I searched for the biaxial strain in the (100) plane that gives PtS (P4_2/mmc) a maximum zone-centre phonon frequency without LO shift of 508 cm⁻¹, accepting a deviation of 4 cm⁻¹. All runs used rev-vdW-DF2 with CP2K. It should be said that the calculations are restricted to -3, -1.5, 0, +1.5 and +3 %.

At 0 %, the calculation gives 469 cm⁻¹. Because the result is too low and the trend is not yet known, I ran a second calculation at +3 %. The result was 428 cm⁻¹. A straight line through the last two runs reaches the target at about -2.9 %. The nearest available setting is -3 %, which gave 508 cm⁻¹. This meets the target within the tolerance. The search is complete after three runs.